You want to know which of 15 crystals of four elements comes to a density of 6.6 g/cm³, give or take 0.1 g/cm³. I work through them one at a time with r2SCAN+D3(BJ) in the unnamed plane-wave code. The mean atomic mass is known for all candidates, as listed below.

| candidate | structure | mean atomic mass (u) |
|---|---|---|
| NbSn2SeS5 | P3m1 | 63.3 |
| Al2GaInO6 | R3 | 33.5 |
| YScAlN3 | P3m1 | 33.8 |
| Ba2LaNbO6 | C2/m | 60.2 |
| CaMgSn2O6 | R3 | 39.8 |
| WMo3Se6S2 | Cm | 84.1 |
| HfTi2CN2 | I4/mmm | 52.4 |
| Hg5Te2Se2S | R3m | 144.8 |
| CuAu2PS4 | I-4 | 77.1 |
| AlGaIn2N4 | I-4 | 47.8 |
| MgGeAsP | I2_12_12_1 | 50.7 |
| ScGaIn2N4 | I-4 | 50.0 |
| AlGa2Ag3O6 | C2/m | 48.8 |
| Na2La2Ti3O10 | I4/mmm | 36.9 |
| Pd2Ru3Si3Ge2 | Cmmm | 74.6 |

Among crystals of four elements, a higher mean atomic mass mostly goes with a higher density, according to earlier results. That guides which candidate I try. First comes Al2GaInO6. Its density is 5.7 g/cm³. Too low, so I move to a higher mean atomic mass. MgGeAsP has 50.7 u and comes out at 3.7 g/cm³. With MgGeAsP, the result gets worse instead of better, so the mean atomic mass does not settle everything. Since the result lies below the target, I pick WMo3Se6S2, whose mean atomic mass is higher at 84.1 u. It gives 7.0 g/cm³. The linear estimate from the last two results points to a mean atomic mass of about 80.1 u. CuAu2PS4 is nearest among those left, with 77.1 u, and comes out at 6.7 g/cm³. This meets the target 6.6 g/cm³ within the tolerance, and the search ends with this crystal.